A search of films with (010) faces for a target ionisation energy

We wish to identify which of 14 films with (010) faces comes within 0.10 eV of an ionisation energy of 6.78 eV. Each candidate is calculated separately in VASP with PBEsol. It should be mentioned that the crystal structures were taken from an earlier relaxation with PBE. We start from earlier calculations, which provide the band gap of each candidate. The following table summarizes them.

```
candidate       crystal structure                     film  band gap (eV)
TeO2(010)              P2_12_12_1                   10.2 Å            2.8
Al4SbAsP2(010)                 Cm                   10.1 Å            0.6
GaInS3(010)                    Cm                    5.8 Å            1.9
YSc2N3(010)                  Immm                    4.7 Å            0.4
In4SbAsP2(010)                 Cm                   10.9 Å            0.7
Si7Ge(010)                   Cmm2         14.2 Å, H-capped            0.4
YSc2AlN4(010)                C2/m                    8.0 Å            0.9
Si3GeSn2(010)                  Cm          8.2 Å, H-capped            0.8
Ga3AlAs4(010)                  Cm                   10.2 Å            1.2
Ge2N2O(010)                Cmc2_1                    8.8 Å            1.5
CaMgF4(010)                  Cmmm                    3.6 Å            3.9
Ge3TeSeS(010)                  Cm                   10.0 Å            0.7
Si2Sn(010)                   Imm2          6.2 Å, H-capped            1.0
Ga2Se3(010)                     –  12 Å, Se at the surface            1.2
```

It helps to know a trend seen in earlier results for films with (010) faces: a larger band gap usually comes with a higher ionisation energy. We rely on this trend when picking candidates.

1. Our starting candidate is Si2Sn(010), whose ionisation energy is found to be 4.81 eV.
2. Because this is too low, the next run is for TeO2(010), a crystal with a larger band gap (2.8 eV). It yields 5.84 eV.
3. This is too low, so we next choose a crystal with a larger band gap: CaMgF4(010), whose band gap is 3.9 eV. It gives 6.79 eV.

This crystal meets the target within the tolerance, which concludes the search.